In this part we want to find the pressure at which the mean nearest-neighbour distance of GaNi2Cu2Ag3 (Pmmm) reaches 2.5334 Å, within 0.0030 Å. To answer this we ran calculations with PET-MAD-S 1.6 in UPET 0.3.1. The calculations could be done at 0, 3, 6, 9 and 12 GPa only.

At 0 GPa, the result is 2.5908 Å. Our current value is too high. From physics we expect that pressure usually brings the atoms closer together. Following that, we chose 6 GPa, and it gave 2.5596 Å. From a straight line through the last two runs we expect the target at about 11.0 GPa. The nearest setting is 12 GPa, giving 2.5326 Å. That lies within the tolerance of the target, so no more runs are needed.